## Finding the share of Ge replaced by Si at which TiVGe2 (Pmm2) has a desired volume per atom

The aim was to find the share of Ge replaced by Si at which TiVGe2 (Pmm2) attained a volume per atom of 14.8 Å³ within 0.1 Å³. Calculations were performed with PET-OMat-S in UPET. Only the settings 0, 25, 50, 75 and 100 % were available for the calculations.

The search began at 25 %, which gave 15.1 Å³. The first value was too high. To find the direction of change, a run at 75 % was added, yielding 14.4 Å³. Drawing a straight line through the last two points gave an estimate of about 46 %. The nearest available setting was 50 %, which gave 14.8 Å³. This value fell within the tolerance, so the search was concluded after three runs.

Each run reported above appears in the table below, listed in the order in which it was made.

```
share replaced (%)	volume per atom (Å³)
25	15.1
75	14.4
50	14.8
```